### On the pressure needed for a given minimum direct gap in GaCo4AuS8 (F-43m)

The question here is the pressure at which GaCo4AuS8 (F-43m) attains a minimum direct gap of 0.60 eV, within 0.01 eV, and it is answered by calculations with PBE in VASP. Runs could be performed at 0, 2, 4 and 8 GPa and at no other settings.

The search begins at 0 GPa, which gives 0.58 eV.

With the first run placed at the extreme end of the range and its result too low, the search could only move in one direction. 4 GPa was therefore tried next, giving 0.63 eV.

Drawing a straight line through the last two results puts the target near 1.6 GPa, so the next run is at 2 GPa, the closest setting available. It gives 0.60 eV.

The result falls within the tolerance, which concluded the search.